We look for the biaxial strain in the (010) plane at which BN (Fmm2) has a mean nearest-neighbour distance of 1.470 Å, within 0.003 Å, using rev-vdW-DF2 in VASP. Runs are possible only at the following settings: 0, +1.5, +3 and +4.5 %.

Starting at 0 %, we get 1.449 Å. Our value is too low. It is known that stretching a crystal usually moves its atoms apart. Following that, we try +1.5 % and obtain 1.471 Å.

This meets the target of 1.470 Å within the tolerance, so no further runs are needed. In total the search took two runs. Interpolation between the runs gives about +1.43 % for exactly 1.470 Å.